**Control of the band gap of MgGeN2 (R-3m) by strain along [0001] under uniaxial stress**

The question was at which strain along [0001] under uniaxial stress the band gap of MgGeN2 (R-3m) comes to 1.896 eV, within 0.008 eV. We answered it with PBE calculations in SIESTA. No setting other than -0.8, 0, +0.8 and +1.6 % is accessible to the calculations.

We started at 0 % and obtained 2.000 eV.
Since one run alone gives no direction and the value was too high, a second run followed at +0.8 %. It yielded 1.953 eV.
A straight line through the last two runs reaches the target at about +1.77 %. The nearest available setting is +1.6 %, which gave 1.900 eV.
This meets the tolerance. In total, the search required three runs.

All runs are collected in the following table in chronological order.

```
strain (%)	band gap (eV)
0	2.000
0.8	1.953
1.6	1.900
```